The task was to find, by calculation with PBEsol in VASP 6.6.1, the biaxial strain in the (001) plane at which LaMn4Al8 (I4/mmm) has a volume per atom of 14.89 Å³ within 0.03 Å³. I should say that runs are possible at -2.25, -1.5, -0.75 and 0 % and at nothing in between.

The first run, at 0 %, gave 15.43 Å³.
The value so far is too high. Since stretching a crystal usually gives it more volume, the next setting belongs on the side that corrects this, so I tried -0.75 %, which gives 15.24 Å³.
A straight line through the last two runs reaches the target at about -2.13 %. The nearest setting available is -2.25 %, which gave 14.88 Å³.
That meets the target within the tolerance, so there was no need to go further. In all, the search used three runs.